## Setting the band gap of MgZn5O6 (P31m) by varying the biaxial strain in the (10-10) plane

At what biaxial strain in the (10-10) plane does the band gap of MgZn5O6 (P31m) reach 3.445 eV, to within 0.009 eV? We answer this with PBE0@PBE calculations in GPAW. The geometries used here come from an earlier relaxation with PBE. Calculations are available only at -1, 0, +1 and +2 %, so the answer has to be one of these settings.

A first calculation at 0 % yields 3.609 eV. We are above the target, but one result is not enough to fix the direction. A run at +1 % gives 3.533 eV. A linear estimate based on the last two results gives about +2.2 %. The closest setting available is +2 %, and there the result is 3.450 eV. With 3.450 eV at +2 %, the target of 3.445 eV is met, after three runs.